I looked for the biaxial strain in the (11-20) plane at which the density of Ti2SiGe (P-6m2) hits 4.935 g/cm³ (tolerance 0.005 g/cm³), using LDA in CP2K. Runs are only available at -2, -1, 0, +1 and +2 %.

I started at 0 % and got 4.950 g/cm³. So far the result is too high. Because stretching a crystal usually lowers its density, the setting moves to +2 %, which gives 4.903 g/cm³.

A linear estimate from the last two runs points to about +0.6 %, so I ran the nearest setting, +1 %: 4.933 g/cm³. That is close enough, so the search stops after three runs.